**Picking one of the crystals that contain copper by its formation energy**

We search 8 crystals that contain copper for a formation energy of -0.199 eV/atom. The tolerance is 0.020 eV/atom. Candidates are calculated one at a time with PW91 in Quantum ESPRESSO.

For each candidate, the mean atomic mass is already known:

```
candidate              mean atomic mass (u)
MgCuSn (half-Heusler)                  68.9
AlCu (NiAs type)                       45.3
Na2InCuP2 (P-4m2)                      47.7
CuSn (NiAs type)                       91.1
NbCu (NiAs type)                       78.2
CuBi (NiAs type)                      136.3
LiCuSb (P6_3mc)                        64.1
LaCu2 (P6/mmm)                         88.7
```

The trend holds within crystals that contain copper. Earlier results link a higher mean atomic mass to a higher formation energy in most cases. So the mean atomic mass guides the choice.

First candidate: LiCuSb, with a formation energy of -0.287 eV/atom. Too low. The next choice is MgCuSn, whose mean atomic mass is higher, at 68.9 u. Its result is -0.197 eV/atom. The target was -0.199 eV/atom. This crystal meets it, so the search stops here.